The task is to find, among 13 crystals of space group Pm that contain sulfur, one with a formation energy of -0.8342 eV/atom ± 0.0400 eV/atom. The candidates are calculated one after another with LDA in SIESTA 5.4.2. The table below gives the mean nearest-neighbour distance of every candidate, taken from earlier calculations.

| candidate | mean nearest-neighbour distance (Å) |
|---|---|
| ZrSeS2 | 2.410 |
| Zr3Si4SnS2O14 | 1.742 |
| W3MoTe4S4 | 2.535 |
| TaPtSeS3 | 2.414 |
| NbMo3Se4S4 | 2.441 |
| Mo4SeS7 | 2.398 |
| SnPb3S4 | 2.890 |
| NbSn3Se4S4 | 2.531 |
| Pb4TeSeS2 | 2.906 |
| ZrTeS2 | 2.514 |
| HfSnSe2S2 | 2.568 |
| Ga4In4Se5S3 | 2.467 |
| Mo4Te2Se3S3 | 2.480 |

The choice is guided by a trend seen in earlier results for crystals of space group Pm that contain sulfur: where the mean nearest-neighbour distance is larger, the formation energy is mostly higher.

1. The calculation for Mo4SeS7, the first candidate, gives a formation energy of -1.1975 eV/atom.
2. Since the value falls short of the target, we turn to a crystal with a larger mean nearest-neighbour distance, HfSnSe2S2 (2.568 Å). Its result is -0.9701 eV/atom.
3. This is too low, so a crystal with a larger mean nearest-neighbour distance is taken next: SnPb3S4, with 2.890 Å. It gives -0.6669 eV/atom.

The search ends here without a result. According to the results so far and the rule that guided the search, the mean nearest-neighbour distance of the wanted crystal should lie in the interval from 2.568 Å to 2.890 Å. No untried candidate has a mean nearest-neighbour distance in that interval. The closest value, -0.9701 eV/atom, belongs to HfSnSe2S2.